Goal: the pressure at which TaN (WC type) has a mean nearest-neighbour distance of 2.2228 Å, within 0.0010 Å. Calculations with r2SCAN in VASP 6.6.1. Only 0, 3, 6 and 12 GPa are available as settings.

Beginning at 0 GPa: 2.2291 Å. Pressure usually brings the atoms closer together. With the value too high, this points to 6 GPa, which gives 2.2173 Å. The last two points, joined by a straight line, give about 3.2 GPa. Closest available is 3 GPa, giving 2.2231 Å. The target of 2.2228 Å is met within tolerance, so the search stops here.